Exercise: which of 13 crystals that contain barium has a volume per atom of 37.0 Å³, within 2.0 Å³? The volume per atom is calculated with PBE in VASP, one candidate at a time. The candidates, with their known mean atomic mass:

| candidate | structure | mean atomic mass (u) |
|---|---|---|
| CsBa | P4/nmm | 135 |
| BaCaSn4O8 | P-31m | 56 |
| BaBr | zinc blende | 109 |
| BaSr2O2 | P-3m1 | 69 |
| BaZr | CsCl type | 114 |
| BaBe3 | Fm-3m | 41 |
| BaZnSbF | P4/nmm | 86 |
| BaMg2H3 | P-3m1 | 31 |
| Ba3Mo | P6/mmm | 127 |
| Ba3Bi2 | P-3m1 | 166 |
| Ba2ZrO3 | P6/mmm | 69 |
| BaTe | P1 | 132 |
| Ba3Mg2 | Pm-3m | 92 |

Earlier results for crystals that contain barium show mean atomic mass and volume per atom mostly rising together: a higher mean atomic mass, a larger volume per atom. The next candidate is chosen accordingly.

The search begins with CsBa, giving 83.1 Å³. To bring the value down, we choose a lower mean atomic mass. BaCaSn4O8 has 56 u and gives 16.4 Å³. By a straight line through the last two points, the target needs a mean atomic mass near 80 u. BaZnSbF, with 86 u, is closest among the rest and yields 25.0 Å³. A linear estimate places the target at about 128 u in mean atomic mass. Of the remaining crystals, Ba3Mo (127 u) is nearest. Result: 37.8 Å³. Its value matches 37.0 Å³ within the tolerance, so this is the crystal looked for.